The target is a band gap of 1.4 eV, within 0.2 eV, among 8 crystals of space group R-3. The band gap is obtained for one candidate at a time from WC calculations in GPAW.

Values of the volume per atom, known from earlier calculations, are tabulated below for all candidates.

```
candidate  volume per atom (Å³)
PdSnBr6                    27.8
Si                         17.8
HfZnO3                     11.5
LiBiBr6                    28.8
PdSnF6                     15.8
ZnSnO3                     11.4
Li8HfO6                     9.0
LiNbO3                     11.1
```

The choice is guided by earlier results for crystals of space group R-3, in which those with a larger volume per atom mostly have a smaller band gap.

Starting with PdSnF6, the calculation gives a band gap of 0.0 eV. With the value too low, ZnSnO3 is chosen next for its smaller volume per atom of 11.4 Å³. Its result is 1.5 eV. The result matches the target of 1.4 eV, so this is the crystal that was looked for.